Runs with PBEsol in Quantum ESPRESSO 7.5 determine the pressure at which InAgBr2 (R3m) has a minimum direct gap of 1.70 eV, within 0.02 eV. Runs are possible at 0, 1, 2, 3 and 4 GPa only.

At 2 GPa, the first calculation gives 1.38 eV. This is below the target. One run does not show which way to move, so a second run follows at 3 GPa. It gives 1.00 eV. A linear estimate from the last two runs puts the target near 1.2 GPa. The run at 1 GPa, the closest setting available, gives 1.71 eV. This lies within the tolerance, so the search stops here.